At what share of Pd replaced by Ni does CuPd2Sn (Pmmm) have a Poisson's ratio of 0.3116, within 0.0010? MACE-MPA-0 runs in MACE are used to find out. Runs are possible only at 25, 62.5, 87.5 and 100 %.

A first calculation at 87.5 % returns 0.3190.

Too high so far. With a single point the direction is unknown, so 62.5 % is tried next, giving 0.3338.

Moving that way was a mistake. A run at 100 %, on the other side, yields 0.3120.

Close enough to 0.3116. The search stops after three runs.